## Finding the strain along [110] under uniaxial stress that gives CsPbBr3 (cubic perovskite) a target volume per atom

Which strain along [110] under uniaxial stress brings the volume per atom of CsPbBr3 (cubic perovskite) to 43.216 Å³, within 0.030 Å³? PBE calculations in VASP 6.6.1 give the answer. Calculations can be done at -2.4, -1.2, 0, +1.2 and +2.4 % and at no other settings.

First run at 0 %: 43.408 Å³. Stretching a crystal usually gives it more volume. With the current value too high, the next setting is -1.2 %, which yields 43.272 Å³.

Moving further in the same direction, to -2.4 %, gives 43.132 Å³. The results for -2.4 % and -1.2 % lie on either side of the target 43.216 Å³, but neither is within tolerance. The closest is -1.2 % at 43.272 Å³. A straight line between the two results reaches the target at about -1.7 %.